Search among crystals that contain magnesium for a given formation energy

We search 13 crystals that contain magnesium for a formation energy of -2.5780 eV/atom, within 0.1000 eV/atom. One candidate is calculated at a time, with SevenNet-0 in SevenNet 0.13.0.

For each candidate, the mean nearest-neighbour distance is known from earlier calculations. The table shows these values.

```
candidate    structure  mean nearest-neighbour distance (Å)
Mg3TeS2           P3m1                               2.5222
MgAg4Sn          F-43m                               2.9485
Mg2SnO4           Pbam                               2.0504
MgZn2Se3          Pmm2                               2.5063
Mg3Zn2CdO6        P31m                               2.0170
Mg2ZrHfO6       P4/mmm                               2.2042
BaCaMg2Zn2        Amm2                               3.0769
BaMg2Pb2        P4/nmm                               3.1027
MgTi2GeO6           R3                               1.9530
MgGa2Te2Se2         C2                               2.5402
MgAu4Sn          F-43m                               2.9482
MgInAsSe           R3m                               2.6254
Mg4AlSb           R-3m                               2.8508
```

The search relies on a rule for crystals that contain magnesium. From earlier results, those with a larger mean nearest-neighbour distance mostly show a higher formation energy. The first candidate is MgAg4Sn. Its formation energy comes out as -0.0478 eV/atom. This is too high. So a crystal with a smaller mean nearest-neighbour distance is next: MgTi2GeO6, with 1.9530 Å. It gives -2.5553 eV/atom. This is the one that was looked for. The search stops after two runs.